Calculations with PBEsol in the unnamed code are carried out at several values of the share of In replaced by Ga until the mean nearest-neighbour distance of InSe (I4/mcm) lies within 0.0060 Å of 2.7862 Å. Results can be obtained at 0, 25, 50, 87.5 and 100 % and at no other setting.

A first run at 100 % gives 2.5981 Å. The search began at the end of the range. That first value was too low. So the remaining settings all lie on one side. Next comes 50 %, which gives 2.6703 Å. Since the last step helped but fell short, the setting is taken further, to 0 %, where the result is 2.8053 Å.

The results at 0 % and 50 % lie on either side of the target. A run at the intermediate setting 25 % gives 2.7891 Å. This falls within the tolerance of the target, so the search ends. Interpolated between the calculated points, a value of exactly 2.7862 Å lies at about 25.6 %.